Maximum atomic spin moment of NbCrF6 (I4/mmm) as a function of biaxial strain in the (001) plane

The biaxial strain in the (001) plane is sought at which NbCrF6 (I4/mmm) has a maximum atomic spin moment of 3.65 μB, with a tolerance of 0.01 μB. Calculations with PBE in VASP decide the question. Only the settings 0, +1.5, +3 and +4.5 % can be computed.

Starting at 0 %, the result is 3.63 μB. An extreme setting was used first and gave a value below the target. The search is thus confined to the settings on the opposite side, of which +3 % is taken next. It yields 3.67 μB. The linear estimate based on the last two runs is +1.5 %. At +1.5 %, the nearest setting available, the result is 3.65 μB. The result lies within the tolerance, so the search ends here.